The task is to find the isotropic strain at which Lu (hcp) has a volume per atom of 30.02 Å³, give or take 0.20 Å³. We use PBE in the unnamed plane-wave code and try one setting after another. Only -3, -2.5, -2, -1.5, -1, -0.5, 0, +0.5, +1, +1.5, +2, +2.5 and +3 % are available as settings for the runs, and any answer must be chosen from among them.

A first run at 0 % gives us 29.18 Å³. Because the current value is too low, we need to push it the other way. Here a basic physical fact helps: a stretched lattice has more volume per atom. Following it, we choose +3 % and obtain 31.89 Å³. A linear estimate from the last two runs points to roughly +0.93 %. The nearest setting we can use is +1 %, which gives 30.07 Å³. That result is close enough to the target, 30.02 Å³, and the search ends after three runs.